Finding a target mean nearest-neighbour distance among crystals that contain gallium

Among 11 crystals that contain gallium, we look for a mean nearest-neighbour distance of 1.9579 Å, within 0.0300 Å. Calculations with PET-MAD-S 1.6 in UPET test the candidates one after another. For every candidate, the mean atomic mass is known in advance:

```
candidate           mean atomic mass (u)
AlGaRh2 (R-3m)                        76
Ga2In2SbAs3 (Pm)                      89
YAlGa2N4 (Cm)                         39
GaIn3As2P2 (P-4m2)                    78
Y4GaN5 (R-3m)                         50
Al2GaIn5Sb2N6 (Pm)                    64
BaNaGa3P4 (P-43m)                     55
AlGaBAs3 (P3m1)                       55
GaGeSbTe4 (I-4m2)                    111
AlGaBi2 (P3m1)                       129
AlGa5As6 (Cm)                         69
```

The choice is guided by earlier results. In crystals that contain gallium, a higher mean atomic mass mostly comes with a larger mean nearest-neighbour distance.

First up: AlGaRh2, with a mean nearest-neighbour distance of 2.5724 Å. Too high. We move to a lower mean atomic mass and pick YAlGa2N4 (39 u). The result is 1.9527 Å. It meets the tolerance. This crystal is the answer, found after two runs.